Calculations with PBEsol in SIESTA are used to find the strain along [010] under uniaxial stress at which Hf3Nb4C3N4 (Cm) has a density of 10.583 g/cm³, to within 0.005 g/cm³. The choice is limited to -1, -0.5, 0, +0.5 and +1 %, because runs were possible only at these settings.

Starting at 0 % gives a value of 10.554 g/cm³.

Up to this point the value was too low. It is known that stretching a crystal usually lowers its density, so the search moved to -0.5 % and obtained 10.581 g/cm³. This is within the tolerance, so the search ended after two runs.